**The biaxial strain in the (0001) plane at which AlB2N3 (P6_3mc) attains a given band gap**

For AlB2N3 (P6_3mc), the aim is a band gap of 5.22 eV, within 0.01 eV, by adjusting the biaxial strain in the (0001) plane. Each run is calculated with HSE06@PBE in GPAW. Before these calculations, the structures were relaxed with LDA. No settings other than -0.5, 0, +0.5 and +1 % were accessible to the calculations.

The search starts at 0 %, which gives 5.15 eV. With the value too low and only one run so far, a second run at +1 % is needed. It yields 5.31 eV. A straight line through the last two runs reaches the target at about +0.44 %. The nearest available setting, +0.5 %, gives 5.23 eV. This falls within the tolerance, which concludes the search.